# Choice of the pressure for a wanted volume per atom in Al2SbP (R3m)

The task is set for Al2SbP (R3m). At which pressure does its volume per atom come to 22.190 Å³, within 0.100 Å³? Calculations with PBEsol in the unnamed plane-wave code are used to answer this. Runs are possible only at 0, 2, 4, 6 and 8 GPa.

At 0 GPa, a first value of 24.543 Å³ is obtained. The present value is too high. The side to search is set by a known relation: pressure lowers the volume per atom. Accordingly 2 GPa is used. It yields 23.850 Å³. A straight line through the last two runs reaches the target at about 6.8 GPa. The nearest available setting is 6 GPa. It gives 22.708 Å³. By a linear estimate, about 7.8 GPa is needed. This is rounded to 8 GPa. There, 22.225 Å³ is obtained. With this, the tolerance is met after four runs. No further runs are made.